Among 9 crystals that contain silicon, the aim is one with a Debye temperature of 263.51 K, give or take 20.00 K. The Debye temperature is calculated with r2SCAN+D3(BJ) in VASP 6.6.1 for one candidate after another.

Each candidate's volume per atom has been calculated before, and the values are listed below.

| candidate | structure | volume per atom (Å³) |
|---|---|---|
| Ba2Si | antifluorite | 42.36 |
| SiC | zinc blende | 10.23 |
| Si2GeC | I-42d | 14.78 |
| Ca2Si | antifluorite | 30.12 |
| Si4GeSnC2 | I-4 | 15.78 |
| Mg2Si | antifluorite | 20.72 |
| Si2SnC | I-42d | 16.76 |
| Sr2Si | antifluorite | 36.42 |
| MgSiAs2 | I-42d | 22.99 |

Among crystals that contain silicon, a larger volume per atom has mostly gone together with a lower Debye temperature in earlier results, and that pattern guides the search. The first candidate is SiC, and its Debye temperature comes out as 1201.33 K. Too high, then. Next is Ba2Si, whose volume per atom of 42.36 Å³ is larger, and it yields 166.15 K. A straight line through the last two results puts the target at a volume per atom of about 39.34 Å³. Of the candidates left, Sr2Si comes nearest (36.42 Å³), and it gives 254.26 K. That matches the target of 263.51 K, so this crystal is the one sought.